The question: which of 10 films that contain germanium has an ionisation energy of 7.299 eV, within 0.100 eV? We calculate the ionisation energy with LAK in VASP 6.6.1, one candidate at a time. The crystal structures had been relaxed beforehand, using PBEsol.

From earlier calculations we already know the band gap of each candidate:

| candidate | crystal structure | film | band gap (eV) |
|---|---|---|---|
| Ge2SnS3(11-20) | P3m1 | 5.8 Å | 0.62 |
| Ag2GeS3(100) | Cmc2_1 | 17.5 Å | 1.52 |
| InAgGe2O6(11-20) | R-3 | 10.4 Å | 1.73 |
| Si2GeN4(010) | P2_1/m | 7.4 Å | 1.50 |
| TiGe2O6(001) | C2 | 11.6 Å | 4.21 |
| Ge2SnO6(001) | C2/c | 8.0 Å | 1.64 |
| Ge4F(0001) | – | 13 Å, H-capped, F at the surface | 0.73 |
| SiGe3(11-20) | P3m1 | 11.9 Å, H-capped | 1.45 |
| GeSnO4(010) | Cmmm | 13.1 Å | 1.60 |
| Ge3Sn3S4O8(001) | – | 8 Å, S at the surface | 1.02 |

For films that contain germanium, earlier results suggest a simple rule: a larger band gap mostly means a higher ionisation energy. We follow it here.

1. Starting with Ag2GeS3(100), we get 5.833 eV.
2. Below the target, so we choose Ge2SnO6(001), whose band gap of 1.64 eV is larger, and obtain 7.357 eV.

Close enough to 7.299 eV. This crystal is the one we were after.